Using VASP 6.6.1 with PBEsol, candidates from 15 cadmium-doped crystals are calculated one by one until the change in volume per atom matches −0.5 % within 0.1 %.

Known from earlier calculations, the distance to the site's neighbours of each candidate is given in the following table.

| candidate | crystal structure | defect | mean distance to neighbours (Å) |
|---|---|---|---|
| Ca2Mg3In | R-3m | Cd-doped, cell of 24 atoms | 3.01 |
| Sc3InN4 | P4/mmm | Cd-doped, cell of 32 atoms | 2.34 |
| Zn4GeSnO8 | F-43m | Cd-doped, cell of 28 atoms | 2.25 |
| GaIn3N4 | Pm | Cd-doped, cell of 32 atoms | 2.25 |
| GaIn2AsP2 | Imm2 | Cd-doped, cell of 30 atoms | 2.58 |
| Al3In2AsP4 | Imm2 | Cd-doped, cell of 30 atoms | 2.54 |
| ZnS | P6_3mc | Cd-doped, cell of 32 atoms | 2.47 |
| LuAl3 | P6_3/mmc | Cd-doped, cell of 24 atoms | 2.97 |
| YAl2GaN4 | P-42m | Cd-doped, cell of 32 atoms | 2.25 |
| AlGaIn2O6 | P-6m2 | Cd-doped, cell of 30 atoms | 2.27 |
| AlGa2InSbAs3 | Cm | Cd-doped, cell of 32 atoms | 2.62 |
| Ti2Ga2GeSn | P4mm | Cd-doped, cell of 24 atoms | 2.82 |
| Li3Mg2 | P3m1 | Cd-doped, cell of 40 atoms | 3.03 |
| ScGa2InO6 | R3 | Cd-doped, cell of 40 atoms | 2.21 |
| AlTlAsP | P3m1 | Cd-doped, cell of 36 atoms | 2.55 |

In earlier results for cadmium-doped crystals, crystals with a larger distance to the site's neighbours mostly show a smaller change in volume per atom. That is the rule used here to select candidates. The first candidate is Cd-doped ScGa2InO6, with a change in volume per atom of 2.2 %. With the value above the target, Cd-doped Ti2Ga2GeSn is chosen for its larger distance to the site's neighbours of 2.82 Å. It yields −0.7 %. With the value below the target, Cd-doped AlGa2InSbAs3 is chosen for its smaller distance to the site's neighbours of 2.62 Å. It yields −0.4 %. Since the result lies within the tolerance, the search is over and this crystal is the one sought.